This section seeks the share of Sb replaced by P for which Al5In2Sb6As (Cm) attains a formation energy of -0.437 eV/atom, allowing a deviation of 0.020 eV/atom. The formation energy is calculated with PBEsol using the unnamed code. Runs were possible at 0, 33.3, 50, 83.3 and 100 % only, and the discussion below is confined to these settings.

The first calculation, at 33.3 %, gives -0.200 eV/atom.
This value is above the target, and a single run does not reveal in which direction the setting should change. A second calculation is therefore made at 50 %, giving -0.257 eV/atom.
The value moved towards the target but did not reach it. A calculation further along, at 100 %, gives -0.445 eV/atom.
As this value is within the tolerance of the target, the search is concluded, having required three runs in total.
Interpolation between the calculated points indicates that exactly -0.437 eV/atom would correspond to a setting of about 97.9 %.